We ask at which pressure the lattice parameter c of CsPbHCO3 (P-6m2) reaches 4.643 Å, within 0.009 Å, and answer with PBEsol calculations in Quantum ESPRESSO. Runs are available at 0, 1.5, 3 and 4.5 GPa and at no other setting.

The search begins at 0 GPa, which gives 4.820 Å. With the value too high, the study turns to the side that the physics favours, because pressure usually shortens the lattice parameters. It runs 3 GPa and obtains 4.691 Å. The last two runs define a straight line that hits the target at about 4.1 GPa. We calculate at the nearest available setting, 4.5 GPa, which gives 4.641 Å. The result lies within the tolerance, which ends the search after three runs.